This search looks for a crystal among 12 crystals that contain aluminium whose band gap comes to 3.123 eV, to within 0.200 eV. Each is calculated in turn with PBE in the unnamed code. For each candidate, mean nearest-neighbour distance is already known from earlier calculations:

```
candidate	mean nearest-neighbour distance (Å)
Al4As3P (Amm2)	2.4356
Y3Ti3Al2C2 (P4mm)	2.3616
ScAl3Ga2N6 (P3m1)	1.9338
La2ScAlO6 (P-6m2)	2.0603
Al3GaInAs5 (R3m)	2.4948
Nb4AlN5 (C2/m)	2.0947
Na3LiAl4O8 (C2)	1.8814
Al2In2AsP3 (Cmm2)	2.4583
Al3GaO6 (R-3)	1.8787
Al2Ga2AsP3 (R3m)	2.3960
Gd2AlGaO6 (R-3)	1.9960
AlGaBi2 (P-4m2)	2.7901
```

The choice follows a trend seen before in crystals that contain aluminium. A larger mean nearest-neighbour distance there mostly means a smaller band gap.

Starting point Na3LiAl4O8, result 3.802 eV.

This is too high, so a crystal with a larger mean nearest-neighbour distance comes next: Gd2AlGaO6, whose mean nearest-neighbour distance is 1.9960 Å. It gives 3.018 eV.

This crystal meets the target within tolerance. The search stops here.